At which pressure does the lattice parameter a of AlCo (CsCl type) reach 2.8512 Å, within 0.0020 Å? We answer this with MEAM calculations in LAMMPS 22 Jul 2025. Only the settings 0, 1.5, 3 and 6 GPa can be used.

We start at 6 GPa. The result is 2.8265 Å. The last result is too low, and pressure usually shortens the lattice parameters. The next setting is 3 GPa. It yields 2.8421 Å. A straight line through the last two runs reaches the target at about 1.2 GPa. The nearest available setting is 1.5 GPa. It gives 2.8504 Å. The target is met within the tolerance, and the search is complete.